Which of 10 crystals that contain selenium reaches a mean nearest-neighbour distance of 2.3032 Å, within 0.0200 Å? Candidates are calculated one after another with rev-vdW-DF2 in Quantum ESPRESSO 7.5. Each candidate's mean atomic mass is known in advance:

| candidate | mean atomic mass (u) |
|---|---|
| Sn4TeSe2S (Pm) | 99 |
| Ti2PtTe4Se2 (P3m1) | 107 |
| ReMoSn2Se8 (P3m1) | 96 |
| In2TeSe (P-6m2) | 109 |
| TaMo3Se4S4 (P3m1) | 76 |
| PdSeS (Pca2_1) | 72 |
| ScGe2SbSe5 (P3m1) | 79 |
| Ge4Te2SeS (P1) | 82 |
| SiSe2 (I-42d) | 62 |
| GaInSeS (P6_3mc) | 74 |

Earlier results for crystals that contain selenium show that those with a higher mean atomic mass mostly have a larger mean nearest-neighbour distance. This guides the choice of the next candidate. TaMo3Se4S4 is calculated first and gives 2.4919 Å. SiSe2 follows, chosen for its lower mean atomic mass of 62 u. Result: 2.3103 Å. The target is met within the tolerance, and this crystal ends the search.